We search for the biaxial strain in the (001) plane at which the volume per atom of SiGeSn2O8 (Pmmm) reaches 10.275 Å³ within 0.020 Å³, computing each run with rigid-ion Morse in LAMMPS. We restrict the calculations to the settings -1, 0, +1 and +2 %, since the setup admits no others.

At 0 %, the first calculation yields 10.421 Å³. The current value is too high. Since stretching a crystal usually gives it more volume, the search moves to −1 %, which gives 10.267 Å³. That meets the tolerance, so no further run is needed.